Ge3Sn (P3m1): adjusting share of Ge replaced by Si to reach a given density

This entry determines, by MACE-MPA-0 calculations in MACE 0.3.16, the share of Ge replaced by Si at which Ge3Sn (P3m1) attains a density of 3.5 g/cm³ within 0.1 g/cm³. Calculations can be done at 0, 11.1, 55.6, 88.9 and 100 % and at no other settings.

At 88.9 % the result is 3.7 g/cm³.

Too high. To find the direction I need a second point, and at 11.1 % I obtain 5.1 g/cm³.

The step took the value further from the target, so I move to 100 % on the other side and obtain 3.5 g/cm³.

This meets the target of 3.5 g/cm³ within the tolerance, so no further run is needed.

I list all runs described above in the order in which I made them.

```
share replaced (%)  density (g/cm³)
88.9                            3.7
11.1                            5.1
100                             3.5
```